We look for a crystal among 12 crystals of two elements whose effective electron mass is 0.828 mₑ, to within 0.070 mₑ. Candidates are calculated one by one with r2SCAN+rVV10 in VASP. For each candidate, the band gap from earlier calculations is as follows.

```
candidate,band gap (eV)
InF (rock salt),0.961
MoTe2 (R3m),0.914
SiS2 (Ibam),3.109
B2Te3 (R-3c),0.538
Mg2Ge (antifluorite),0.392
OsO4 (C2/c),3.388
GeO (P4/nmm),1.006
SnCl2 (Pnma),3.342
B2O3 (P3_121),7.395
FeO4 (C2/c),0.721
GeO (Cmce),2.066
HfO2 (Pbcn),5.321
```

Among crystals of two elements, a larger band gap has mostly gone with a larger effective electron mass in earlier results. We use this to pick the next candidate.

For the first candidate, GeO (Cmce), the effective electron mass comes out as 0.391 mₑ.

Too low. Moving to a larger band gap, the search takes SnCl2, at 3.342 eV, which returns 0.785 mₑ.

This crystal is the one the search was for. It took two runs to find it.